## Biaxial strain in the (0001) plane as a handle on the volume per atom of WSi2 (P6_222)

At which biaxial strain in the (0001) plane does the volume per atom of WSi2 (P6_222) reach 13.403 Å³, to within 0.030 Å³? We answer this with PBE calculations in CP2K. The set of possible settings is limited to -3.6, -2.4, -1.2 and 0 %.

The first run, at 0 %, gives 13.596 Å³. The value so far is too high. Since stretching a crystal usually gives it more volume, the next run uses -1.2 %, which gives 13.388 Å³. This meets the target of 13.403 Å³ within the tolerance, so no further runs are needed. In total the search took two runs.